**Matching a wanted bulk modulus among crystals that contain indium**

We have 15 crystals that contain indium and want one with a bulk modulus of 72.13 GPa, allowing 4.00 GPa. Calculations with PET-OMAD-S in UPET are made for one candidate at a time.

For each candidate, the table lists the formation energy from earlier calculations.

\begin{tabular}{lr}
\hline
candidate & formation energy (eV/atom) \\
\hline
Sc7InN8 (C2/m) & -1.7998 \\
GaIn2SbP2 (P3m1) & -0.1083 \\
LaIn3 (Cu3Au type) & -0.4682 \\
Lu2ScIn9 (P-3m1) & -0.3675 \\
AlGa2InS6 (R3) & -0.6896 \\
In2S3 (R-3c) & -0.5758 \\
YGa3In2N6 (P31m) & -0.4756 \\
In3SbAs2 (I-4m2) & -0.1427 \\
In7Au4Sn (P-43m) & -0.2331 \\
InCuPd2 (P-6m2) & -0.1402 \\
Ga3InSb4 (P-4m2) & -0.1027 \\
In4Sb3As (P-43m) & -0.0946 \\
Ga3In2As2P3 (R3m) & -0.2626 \\
AlIn2P3 (Imm2) & -0.3202 \\
Ga2InSb3 (I-4m2) & -0.0970 \\
\hline
\end{tabular}

A useful guide comes from earlier results for crystals that contain indium. Those with a higher formation energy mostly have a lower bulk modulus, so we pick candidates with this in mind.

The search opens with YGa3In2N6. Its bulk modulus is 140.92 GPa. The value lies above the target. Moving to a higher formation energy, we calculate In4Sb3As, whose formation energy is −0.0946 eV/atom, and get 43.33 GPa. By a straight-line estimate, we want a formation energy of about −0.2070 eV/atom. The remaining candidate closest to this is In7Au4Sn, at −0.2331 eV/atom, and it gives 67.90 GPa. A linear estimate from the last two results points to a formation energy of about −0.2569 eV/atom. Of those left, Ga3In2As2P3 is nearest at −0.2626 eV/atom. It gives 65.78 GPa. The result for Ga3In2As2P3 moved away from the target, against the rule of thumb, so the formation energy is not all that counts. We continue the search. Since we are below the target, we choose a crystal with a lower formation energy. AlIn2P3, at −0.3202 eV/atom, gives 70.36 GPa. That is close enough to the target of 72.13 GPa, so this crystal is our answer.